# Finding a crystal with a target Debye temperature among crystals of space group Cmmm

The aim is to find, among 11 crystals of space group Cmmm, a crystal whose Debye temperature is 307 K to within 10 K. The Debye temperature was computed with PET-OMat-S in UPET 0.3.1, one candidate at a time. For all candidates, the mean atomic mass is already known. The values are given in the following table.

| candidate | mean atomic mass (u) |
|---|---|
| Mn3Co2NiGe6 | 65 |
| YNbO4 | 41 |
| CrNi5 | 58 |
| Al2In2SbAs2P | 73 |
| CrCu5 | 62 |
| SrNi2O3 | 42 |
| Ti6CoNi2W3 | 85 |
| LiY2MgNi | 54 |
| Cd2Co2N | 71 |
| AlIn3Pd2 | 97 |
| Al8CoNi5Cu2 | 43 |

In earlier results for crystals of space group Cmmm, the mean atomic mass and the Debye temperature mostly move in opposite directions, so that a higher mean atomic mass goes with a lower Debye temperature. We use this to pick candidates.

We started with Cd2Co2N, which gives 238 K. This is below the target, so we turned to CrNi5, whose mean atomic mass of 58 u is lower. Its result is 498 K. Fitting a straight line to the last two results gives a mean atomic mass of about 68 u for the target. The next candidate is Mn3Co2NiGe6 (65 u), the nearest one remaining, which gives 452 K. We ended the search at this point. Both the values obtained so far and the rule used to pick candidates indicate that the wanted crystal should have a mean atomic mass between 65 u and 71 u. No candidate left untried lies in this window. The nearest value came from Cd2Co2N (238 K).